For Ni2Mo (Immm), the aim is a work function of 4.97 eV within 0.01 eV. The thickness of a film with (110) faces is varied, and each setting is calculated with PBEsol in Quantum ESPRESSO. The available settings for this search are 4.2, 6.3, 8.4 and 10.5 Å, so the answer has to be taken from these alone.

We begin at 10.5 Å, which yields 5.04 eV.

With the first run at the extreme setting and its value too high, there is no room to move outward. The search proceeds with 6.3 Å and obtains 4.97 eV. The result is close enough to the target of 4.97 eV, and the search stops after two runs.